Finding the pressure that gives AlAgTe2 (I-42d) the wanted mean nearest-neighbour distance

Using PBEsol in VASP, we look for the pressure at which the mean nearest-neighbour distance of AlAgTe2 (I-42d) equals 2.64 Å to within 0.01 Å. Keep in mind that calculations are available only at 0, 1.5, 3 and 4.5 GPa, so the answer has to be one of these settings.

At 0 GPa, the first calculation yields 2.66 Å. So far the result is too high. Recall that pressure usually brings the atoms closer together. Following that, we try 1.5 GPa next and obtain 2.64 Å. That is close enough to the target of 2.64 Å, and the search ends after two runs.